## Screening crystals of space group Pmm2 that contain iridium for a target degree of spin polarisation near the Fermi level

Among 8 crystals of space group Pmm2 that contain iridium, the one with a degree of spin polarisation near the Fermi level of 4.2 %, within 1.0 %, was sought by calculating one candidate after another with PBE in VASP.

For every candidate, the table below gives the mean atomic mass, which was known beforehand.

| candidate | mean atomic mass (u) |
|---|---|
| Ag3Ir | 129 |
| FeNi2Ir | 91 |
| CoNiCuIr | 93 |
| Fe2Ni3Pd2Ir | 87 |
| Fe2Ni2PdIr3 | 114 |
| Co3Ir | 92 |
| Co2NiIr | 92 |
| MnAuIr2 | 159 |

The choice of candidates was guided by a trend seen earlier for crystals of space group Pmm2 that contain iridium: where the mean atomic mass is higher, the degree of spin polarisation near the Fermi level is mostly lower.

1. Starting with Co3Ir, the calculation yields 19.5 %.
2. The value is too high, which points to a crystal with a higher mean atomic mass, and Fe2Ni2PdIr3, whose mean atomic mass is 114 u, yields 6.5 %.
3. To bring the value down, the search moves to a higher mean atomic mass and takes Ag3Ir (129 u), which gives 3.5 %.

This is the crystal the search was looking for, so no further candidates were examined.